Screening crystals that contain lead by Fermi velocity

Among 8 crystals that contain lead, which has a Fermi velocity of 6.152 ×10⁵ m/s? We accept a deviation of 0.100 ×10⁵ m/s. The Fermi velocity comes from optB88-vdW calculations in CP2K, one candidate at a time.

Each candidate's mean nearest-neighbour distance, taken from earlier calculations:

```
candidate   structure  mean nearest-neighbour distance (Å)
PtPbTeSe       P4/mmm                                 2.94
NaPb        CsCl type                                 3.35
GePb2C          P-4m2                                 2.51
YPb3       Cu3Au type                                 3.49
NaPb             R-3m                                 3.40
SiPb3             R3m                                 2.83
ZnPbTeS        P4/mmm                                 2.92
HgPbTe2          R-3m                                 3.18
```

For crystals that contain lead, earlier results show that a larger mean nearest-neighbour distance mostly goes with a higher Fermi velocity. This guides the choice. The first candidate is NaPb (R-3m). Its Fermi velocity comes out as 7.266 ×10⁵ m/s. The result exceeds the target, so a smaller mean nearest-neighbour distance is needed. HgPbTe2 has 3.18 Å and gives 6.234 ×10⁵ m/s. The target was 6.152 ×10⁵ m/s, and this crystal meets it. We stop after two runs.